Runs with PET-OMAD-S in UPET 0.3.1 are used to find the share of Si replaced by Ge at which NiSi2 (fluorite) reaches an entropy at 298 K of 26.87 J/(K·mol of atoms). A deviation of up to 0.50 J/(K·mol of atoms) is accepted. Calculations are available only at 0, 37.5, 50, 75 and 100 %.

The first run is at 0 %. It gives 21.39 J/(K·mol of atoms). The first run used an extreme setting. Its value was too low. Only settings on one side remain. The next run uses 50 %. It gives 27.08 J/(K·mol of atoms). This value is close enough to the target. The search is complete. Interpolation between the runs puts exactly 26.87 J/(K·mol of atoms) at about 48.2 %.